At which strain along [010] under uniaxial stress does the volume per atom of WSnO5 (Cc) reach 12.03 Å³, give or take 0.01 Å³? Calculations with PBEsol in CP2K 2026.2 can answer that. Only -3, -2, -1 and 0 % are available as settings for the runs.

A first calculation at −1 % yields 12.13 Å³. Physics gives a clear hint here, since stretching a crystal usually gives it more volume. As the value so far is too high, the next step is −2 %, which yields 12.07 Å³. The linear estimate from the last two runs is about −2.7 %. The nearest setting to that is −3 %, and the run there gives 12.03 Å³. This is close enough to the target of 12.03 Å³, and the search stops.